## Finding the share of Al replaced by Ga that gives Al3Cu (C2/m) a target lattice parameter b

I wanted to find the share of Al replaced by Ga at which the lattice parameter b of Al3Cu (C2/m) reaches 2.838 Å, within 0.001 Å, using MACE-MPA-0 calculations in MACE. Calculations can be carried out at 0, 2.08, 3.33 and 5.56 % and at no other setting.

At 3.33 %, the first result was 2.831 Å. The value is below the target. To find the direction, I tried 5.56 %, which gave 2.838 Å. The result lies within the tolerance of the target, so no further runs are needed.